The aim is to identify which of 12 crystals of three elements has a minimum direct gap of 0.30 eV, to within 0.07 eV. The minimum direct gap is calculated with optB86b-vdW in VASP, one candidate at a time. Structural relaxation had been carried out beforehand with PBEsol, and the resulting structures were used without further change.

The following table lists the known mean atomic mass of each candidate.

```
candidate  structure  mean atomic mass (u)
Mg2SnO4        P-3m1                 33.05
GaIn6P7          R3m                 69.68
Pb4Se3S       P4/mmm                137.22
Zn2CdO3         Imm2                 48.53
SnPbTe2         R-3m                145.28
Lu3InN4       I4/mmm                 86.97
Mg2SnS3         Immm                 43.92
Ga5InN6         P3m1                 45.62
Cr2MoSi6        C222                 40.94
CdSnP2         I-42d                 73.27
Ru2SiGe         P2_1                 75.71
TaAgO3          R-3c                 67.36
```

As earlier results for crystals of three elements show, those with a higher mean atomic mass mostly have a smaller minimum direct gap, and this relationship informs the order in which candidates are examined.

Starting with TaAgO3, the calculated minimum direct gap is 1.89 eV. Since the result exceeds the target, the next candidate is chosen with a higher mean atomic mass. This is SnPbTe2, with a mean atomic mass of 145.28 u, and its calculation yields 0.30 eV. The deviation from the target lies within the tolerance. This crystal is accordingly the one sought, found after two runs.